# Looking through films that contain indium for a given surface energy

This entry searches 11 films that contain indium for one with a surface energy of 1.22 J/m², allowing 0.04 J/m². I calculate candidates in turn with MACE-MPA-0, using MACE. Earlier calculations already give the mean nearest-neighbour distance for every candidate. These values are collected in the following table.

| candidate | crystal structure | film | mean nearest-neighbour distance (Å) |
|---|---|---|---|
| In2TlP3(11-20) | P3m1 | 8.4 Å | 2.55 |
| InBP2(11-20) | P3m1 | 5.4 Å | 2.08 |
| In2Ag(10-11) | P-3m1 | 13.4 Å | 2.87 |
| YScIn2N4(11-20) | R-3m | 6.7 Å | 2.18 |
| In5Sb3AsP(11-20) | R3m | 6.7 Å | 2.69 |
| NaInS2(11-20) | R-3m | 5.7 Å | 2.60 |
| InAlN2(010) | Pmc2_1 | 17.3 Å | 1.96 |
| Ga2In3As2P3(11-20) | R3m | 8.2 Å | 2.49 |
| CrIn2TeO8(010) | Cmmm | 3.4 Å | 1.99 |
| AlGaInAs3(010) | Imm2 | 10.4 Å | 2.50 |
| Al2InAsP2(11-20) | P3m1 | 8.0 Å | 2.39 |

Earlier results for films that contain indium show that those with a larger mean nearest-neighbour distance mostly have a lower surface energy. This guides the choice of the next candidate.

I start with In2Ag(10-11), which gives 0.47 J/m². Too low, so I pick Ga2In3As2P3(11-20), whose mean nearest-neighbour distance is smaller at 2.49 Å. Its result is 0.50 J/m². The value falls short, so I move to CrIn2TeO8(010), where the mean nearest-neighbour distance is smaller (1.99 Å). It gives 0.66 J/m². The result is below the target. I turn to a crystal with a smaller mean nearest-neighbour distance, InAlN2(010) (1.96 Å), which gives 1.45 J/m². Summary after four runs: the search found no crystal. With 1.22 J/m² as the target, the search rule and the results in hand place the wanted mean nearest-neighbour distance between 1.96 Å and 1.99 Å, and no remaining candidate has a value there. The closest result was 1.45 J/m², for InAlN2(010).